# Searching among crystals that contain cadmium for a target band gap

The task is to find, among 14 crystals that contain cadmium, a crystal with a band gap of 4.6 eV, within 0.1 eV. Candidates are calculated one after another with PBEsol in VASP. Earlier calculations give the formation energy for each candidate, as shown below.

```
candidate     structure  formation energy (eV/atom)
Ba3CdF8           Pm-3m                      −3.443
ZrCdCu2Te4         Aem2                      −0.223
CdHClO           P6_3mc                      −1.152
Cd6Hg2Se5S3         R3m                      −0.370
MgGa2In2CdO8         Pm                      −1.839
ZnCd4TeS4         I-4m2                      −0.570
ZnCdHgTe3            P1                      −0.301
MnIn2CdCl6           R3                      −0.952
MgHfCdGeO6           R3                      −2.397
CdGePbS4            I-4                      −0.418
Cd2Sn4Se3S3        P2/m                      −0.445
Zn2InCd3Pt2        I4mm                      −0.163
ZnCdW4O10          Amm2                      −1.563
Cd4SiGeO8           I-4                      −1.635
```

Among crystals that contain cadmium, a higher formation energy has mostly been found together with a smaller band gap in earlier results. The search makes use of this.

The search opens with ZrCdCu2Te4. Its band gap is 0.0 eV. Too low. We move to a lower formation energy and take Ba3CdF8, whose formation energy is −3.443 eV/atom. The result is 4.6 eV. This crystal is therefore the one that was sought, and the search ends here.